**The volume per atom of crystals of four elements and the search for a target value**

In this section I try to find which of 11 crystals of four elements has a volume per atom of 18.33 Å³ to within 0.50 Å³, calculating the volume per atom of one candidate after another with SevenNet-0 in SevenNet.

Each candidate is listed below together with its mean atomic mass, which was known in advance.

| candidate | structure | mean atomic mass (u) |
|---|---|---|
| AlGa2InAs4 | Cm | 72.62 |
| TiTaPb2O6 | Fm-3m | 73.92 |
| ZrHf2TiO8 | Cm | 52.01 |
| SrZr2SnO6 | P4/mmm | 48.48 |
| Li3Al2GaO6 | C2/m | 20.04 |
| Ni3Ag3Au2Sn4 | P2/m | 114.04 |
| Zr3Hf2NbZn6 | Cmm2 | 92.99 |
| CdCuSn2O6 | R3 | 50.94 |
| TiTaNbCo9 | P4mm | 71.01 |
| Cd2Hg2Te3Se | Pmm2 | 135.97 |
| Sr2ZrHfO6 | Fm-3m | 54.09 |

Among crystals of four elements, previous results suggest that when the mean atomic mass is higher, the volume per atom is mostly larger too, so this relation was used to select candidates.

The first calculation was done for TiTaNbCo9, and the result is 11.94 Å³. As this is too low, a crystal with a higher mean atomic mass was needed, so Zr3Hf2NbZn6 (mean atomic mass of 92.99 u) came next and gave 18.46 Å³. As this falls within the allowed deviation from 18.33 Å³, this crystal is the one that was sought, and the search stopped here.